Which of 13 crystals that contain nickel has a formation energy of -0.20 eV/atom, within 0.02 eV/atom? The formation energy is calculated with PBE in CP2K, one candidate at a time.

The following values of mean nearest-neighbour distance come from earlier calculations on the candidates.

```
candidate            mean nearest-neighbour distance (Å)
Ni3PtSi2Pb2 (Pm)                                   2.436
CoNi2Si6 (P-3m1)                                   2.315
AlNi2Sb (Pmn2_1)                                   2.484
Ni3Cu3Sn2 (Pm)                                     2.581
YNi5 (P6/mmm)                                      2.503
CoNiSi2 (Pmc2_1)                                   2.278
CoNi2IrSi4 (P2_1/m)                                2.317
NiRu (P4/mmm)                                      2.600
NiP2 (C2/c)                                        2.211
NiPdGe (P4/nmm)                                    2.430
CoNiRuGe6 (P3m1)                                   2.480
Al5NiRh2 (Pmm2)                                    2.521
CoNiO2 (R-3m)                                      1.847
```

The choice among crystals that contain nickel is guided by earlier results. Within crystals that contain nickel, a larger mean nearest-neighbour distance mostly comes with a higher formation energy.

The search starts with NiP2, which gives -0.38 eV/atom. Since the value is below the target, CoNi2IrSi4 is chosen for its larger mean nearest-neighbour distance of 2.317 Å. Its result is -0.52 eV/atom. Against expectation, CoNi2IrSi4 gives a value further from the target. The mean nearest-neighbour distance is not the whole story, and further candidates follow. Since the value is below the target, Ni3Cu3Sn2 is chosen for its larger mean nearest-neighbour distance of 2.581 Å. Its result is 0.00 eV/atom. A linear estimate from the last two results gives a mean nearest-neighbour distance of about 2.479 Å. Of the remaining candidates, CoNiRuGe6 (2.480 Å) is closest. It yields -0.06 eV/atom. The target lies below this value, so NiPdGe, at a smaller mean nearest-neighbour distance of 2.430 Å, is calculated next: -0.44 eV/atom. Too low, so the search moves to a larger mean nearest-neighbour distance. Ni3PtSi2Pb2, with 2.436 Å, gives -0.20 eV/atom. This crystal meets the target of -0.20 eV/atom, so the search stops here.